The biaxial strain in its plane at which TiSnSe4 (single layer) reaches the wanted mean nearest-neighbour distance

We looked for the biaxial strain in its plane that brings the mean nearest-neighbour distance of TiSnSe4 (single layer) to 2.6208 Å, with a tolerance of 0.0010 Å, using PBE in GPAW. The runs were limited to -1.6, -0.8, 0, +0.8 and +1.6 %, so no other settings were available to us.

At 0 %, the result is 2.6149 Å. Since stretching a crystal usually moves its atoms apart and our value was too low, it made sense to try +0.8 % next. That run gave 2.6211 Å.

That is within the tolerance, so the search stops here. If we interpolate between our runs, the value would be exactly 2.6208 Å at roughly +0.761 %.